Goal of this search: a transverse speed of sound of 1.347 km/s for CsCl (CsCl type), with a tolerance of 0.020 km/s. The setting varied is share of Cl replaced by I. Calculations use PBEsol in VASP 6.6.1. The choice of settings is fixed. Calculations can be done at 0, 25, 50, 75 and 100 %, and at no other values.

First try: 50 %. This gives 1.420 km/s.

Too high, then. With one run, the direction is not yet clear. We try 100 % next and get 1.299 km/s.

By a straight line through the last two points, the target lies at about 80 %. The run at 75 %, the nearest setting, gives 1.347 km/s.

That is close enough to 1.347 km/s. The search stops after three runs.

Here are the runs, in the order in which they were carried out.

| share replaced (%) | transverse speed of sound (km/s) |
|---|---|
| 50 | 1.420 |
| 100 | 1.299 |
| 75 | 1.347 |